Our goal was a density of states near the Fermi level of 0.521 states/eV per atom, within 0.010 states/eV per atom, for Al3Ni (R-3m). The question was which thickness of a film with (11-20) faces gave this, and we found out by calculation with r2SCAN+rVV10 in VASP. As a first step, done beforehand, the crystal structures had been relaxed with PBE. We could only run calculations at 4.3, 5.7, 7.2 and 8.6 Å, so we limited the search to these settings.

As a starting point we chose 4.3 Å. The result was 0.644 states/eV per atom. We had started at one end of the range, and the result there was already too high. Because no setting lay further out on that side, the search could only continue in the other direction. The next run used 7.2 Å and returned 0.451 states/eV per atom.

The runs at 4.3 Å and 7.2 Å bracketed the target. We picked 5.7 Å between them and got 0.520 states/eV per atom. Since this was close enough to the target of 0.521 states/eV per atom, no further runs were needed.